Using VASP 6.6.1 and r2SCAN, a series of runs was performed on Al3In3P2N4 (P3m1) to locate the pressure at which its density equals 4.94 g/cm³ within 0.02 g/cm³. Calculations are available only at 0, 3, 6 and 9 GPa.

A first calculation at 0 GPa gives a value of 4.71 g/cm³. So far the value is too low. It is known that pressure raises the density. The search therefore continues with 3 GPa, and the result is 4.82 g/cm³. From a linear estimate based on the last two runs, about 6.3 GPa is expected to give the target. The calculation is therefore run at 6 GPa and returns 4.93 g/cm³. As this lies within the tolerance around the target value, 4.94 g/cm³, the search stops here after three runs.